Finding a crystal with a given minimum direct gap among crystals of four elements

We are looking for a crystal among 10 crystals of four elements whose minimum direct gap is 2.504 eV to within 0.080 eV. The minimum direct gap is calculated for one candidate after another, using LDA in VASP 6.6.1. Before these calculations, the structures had been relaxed with another method, PBE+D3(BJ). For each candidate we already know the mean atomic mass, as the following table shows.

| candidate | structure | mean atomic mass (u) |
|---|---|---|
| ZrHfSi2O8 | C2/m | 38 |
| Mg2ZrGeO6 | Pmm2 | 31 |
| ZrHf2TiS8 | P2/m | 63 |
| CdHgH3F | Amm2 | 56 |
| SrBiS2F | P4/nmm | 76 |
| Bi4Se3SI4 | Pm | 134 |
| ZrSn2Se5S | P3m1 | 84 |
| ZnAl2P2I2 | Fmm2 | 62 |
| Mo3TeSe4S | Cm | 85 |
| HgPbTeSe | P6_3mc | 154 |

Earlier results for crystals of four elements show that those with a higher mean atomic mass mostly have a smaller minimum direct gap. We used this to guide our choice of candidates. Our first choice is Bi4Se3SI4, with a calculated minimum direct gap of 1.407 eV. This is too low, so we next take a crystal with a lower mean atomic mass: ZrSn2Se5S, whose mean atomic mass is 84 u. It gives 0.690 eV. With ZrSn2Se5S, the value went the wrong way, contrary to what the rule of thumb suggests. Evidently the mean atomic mass alone does not decide the outcome. We carry on. Since we are below the target, we look for a lower mean atomic mass. For Mg2ZrGeO6 it is 31 u, and the result is 2.752 eV. A linear estimate from the last two results points to a mean atomic mass of roughly 37 u. Among the crystals not yet calculated, ZrHfSi2O8 is nearest at 38 u, and we obtain 2.528 eV. This is the crystal we were looking for, so the search ends here after four runs.